This section records a search for the thickness of a film with (110) faces that brings the electron affinity of Cs2PtBr6 (Fm-3m) to 4.19 eV, with a tolerance of 0.03 eV. All runs use PBE0@PBE in GPAW. Before these calculations, the crystal structures were relaxed with PBEsol. Calculations are available only at the following settings: 3.8, 7.5, 11.3 and 15 Å.

The search begins at 15 Å, which gives 4.51 eV. The first run was made at a setting at one end of the range, and its value was too high, so only settings on one side remain. The next run therefore uses 7.5 Å, which gives 4.18 eV. This is within the tolerance, and the search ends after two runs.